To find the thickness of a film with (110) faces at which ScN (rock salt) attains a surface energy of 2.894 J/m², within 0.006 J/m², we performed a series of PET-OMAD-S calculations with UPET 0.3.1. Since runs are possible only at 6.4, 9.6, 12.8 and 16 Å, the answer is restricted to these values.

At 12.8 Å, the initial run gives 2.879 J/m². The value is below the target, but a single point cannot reveal which way to move, so a further calculation at 6.4 Å was performed. It gives 2.724 J/m². Since the change went the wrong way, the following run was placed on the opposite side, at 16 Å. It gives 2.893 J/m². This value lies within the tolerance, so the search was complete after three runs.